# Determination of the biaxial strain in the (001) plane required for a given volume per atom of Hg2SeS (Cm)

The question is at which biaxial strain in the (001) plane the volume per atom of Hg2SeS (Cm) reaches 27.48 Å³, within 0.03 Å³. It is answered by calculations with PBEsol in GPAW 26.7.0. At settings other than -1.2, 0, +1.2 and +2.4 %, no runs could be done.

At -1.2 %, the first calculation yields 27.02 Å³. It is known that stretching a crystal usually gives it more volume. With the current value too low, the search therefore moves to 0 %, where the result is 27.27 Å³. A straight line through the last two runs reaches the target at about +1.0 %. The nearest available setting is +1.2 %, which gives 27.50 Å³. The deviation from the target is now within the tolerance, and the search is concluded.